### Determination of the strain along [001] under uniaxial stress at which GeO2 (rutile) attains a specified minimum direct gap

The task is to find the strain along [001] under uniaxial stress at which GeO2 (rutile) has a minimum direct gap of 1.825 eV, to within 0.030 eV. The answer is sought through revPBE calculations in FLEUR. The geometries were taken from an earlier relaxation with PBE. Results can be obtained at -4.5, -3, -1.5 and 0 % and at no other setting.

The first calculation, at 0 %, yields 1.464 eV. The search began at the end of the range. That first value was too low. So the remaining settings all lie on one side. Next comes −1.5 %, which gives 1.640 eV. A straight line through the last two runs reaches the target at about −3.1 %. The nearest available setting, −3 %, gives 1.822 eV. This falls within the tolerance of the target, so the search ends.